# Selection of a crystal by effective hole mass from crystals that contain indium

Calculations with AM05 in VASP are made for one candidate at a time, to find which of 10 crystals that contain indium has an effective hole mass of 0.961 mₑ within 0.030 mₑ. Prior to these calculations, the structures had been relaxed with r2SCAN.

Values of the minimum direct gap, obtained in earlier calculations, are given for each candidate in the following table.

```
candidate          minimum direct gap (eV)
AlIn5P6 (Cm)                           0.9
GaInP2 (P3m1)                          0.6
Rb2KInF6 (Fm-3m)                       5.6
AlInBP3 (Cm)                           0.7
AlInCdTe2S2 (C2)                       1.1
YSc4InN6 (Cm)                          0.5
ZrIn2F6 (C2/m)                         3.2
YScIn2N4 (R-3m)                        1.9
AlGa2In2P5 (R3m)                       0.9
Al3In2As3P2 (R3m)                      0.9
```

Among crystals that contain indium, a larger effective hole mass is mostly seen where the minimum direct gap is larger, according to earlier results. This guides the selection.

1. The first candidate is AlGa2In2P5, for which an effective hole mass of 0.218 mₑ is obtained.
2. The result falls short of the target, and a candidate with a larger minimum direct gap is therefore chosen, namely ZrIn2F6 (3.2 eV). It yields 0.948 mₑ.

The target value of 0.961 mₑ is reached with this crystal, after two runs in total.